Calculations at the MACE-MPA-0 level with MACE were used to find the share of As replaced by P for which the lattice parameter a of VCrAs2 (Pmc2_1) equals 3.3266 Å to within 0.0030 Å. The search is limited to the values 0, 6.25, 12.5 and 25 %, at which calculations can be performed.

The search was started at 25 %, where 3.2782 Å was found. The first run was performed at an end of the range of settings and fell short of the target. The remaining candidates therefore lay on one side only, and the calculation was repeated with 6.25 %, giving 3.3284 Å.

This result agrees with the target within the tolerance, so that no further runs were required. Exactly 3.3266 Å would be reached at approximately 6.92 %, as estimated by interpolation between the runs.